The aim is to find the strain along [010] under uniaxial stress at which the density of HfTiO4 (P2_1/m) equals 7.58 g/cm³ to within 0.01 g/cm³. Calculations were performed with PBEsol in VASP. The computed settings are restricted to 0, +1.2, +2.4 and +3.6 %.

The search starts at 0 %, with a result of 7.63 g/cm³. Because stretching a crystal usually lowers its density and the present value is too high, setting +2.4 % was taken next. It gave 7.53 g/cm³.

The last two results, connected by a straight line, meet the target at about +1.2 %. At +1.2 %, the closest available setting, the result is 7.58 g/cm³. The deviation from the target of 7.58 g/cm³ is within the tolerance, and the search ends after three runs.

The runs are collected below in the order in which they were made.

\begin{tabular}{lr}
\hline
strain (\%) & density (g/cm³) \\
\hline
0 & 7.63 \\
2.4 & 7.53 \\
1.2 & 7.58 \\
\hline
\end{tabular}